Setting the minimum direct gap of LiPN2 (I-42d) by pressure

For LiPN2 (I-42d), the pressure is varied until the minimum direct gap equals 6.596 eV within 0.020 eV. Each run is a PBE0@PBE calculation in GPAW. The geometries used here come from an earlier relaxation with PBEsol. The set of permitted settings is 0, 5, 10, 15 and 20 GPa. Runs outside this set are not possible.

Run 1 at 0 GPa: 6.675 eV. Result of the first run, made at an extreme setting: too high. This leaves settings on one side only. 10 GPa is run next and gives 6.499 eV. By a linear estimate, the target lies at about 4.5 GPa. Running at the nearest available setting, 5 GPa, gives 6.590 eV. The target of 6.596 eV is met within tolerance, and the search stops here.